Search over number of layers for the minimum direct gap of PbI2 (P6_3mc)

The number of layers at which PbI2 (P6_3mc) has a minimum direct gap of 3.047 eV (tolerance 0.030 eV) is determined from a series of RPBE+D3 calculations with GPAW. Lattice parameters and atomic positions come from an earlier relaxation with PBE+D3(BJ). Calculations are available only at 1, 2, 3 and 4 layers.

At 2 layers, the calculation yields 2.625 eV.

Too low, and with a single point the direction is undetermined. A second run at 1 layer yields 3.060 eV.

This is within the tolerance of the target, and the search ends.